We look for the pressure that brings the lattice parameter a of In5CuAgSn (P4mm) to 3.164 Å within 0.001 Å, using PBEsol in VASP 6.6.1. Runs are possible at 0, 0.5, 1 and 1.5 GPa, and at no other setting.

The first run, at 0 GPa, gives 3.181 Å.

We know that pressure usually shortens the lattice parameters. With the current value too high, this points to 1 GPa, which yields 3.164 Å. With this run the target 3.164 Å is met within the tolerance. The search is complete after two runs.